### Share of Zn replaced by Mg needed for a given bulk modulus in ZnO (wurtzite)

The bulk modulus of ZnO (wurtzite) is to be brought to 126 GPa, within 2 GPa, by varying the share of Zn replaced by Mg. Each run is a PBEsol calculation in VASP 6.6.1. The accessible settings are limited to 0, 25, 50, 75 and 100 %.

The search starts at 50 %, which gives 133 GPa. Too high. With one run the direction is unknown, so a second run is made at 25 %. It gives 139 GPa.

The last two runs give a linear estimate of about 79 %. At 75 %, the nearest available setting, the result is 126 GPa. The result is close enough to 126 GPa, and the search is complete after three runs.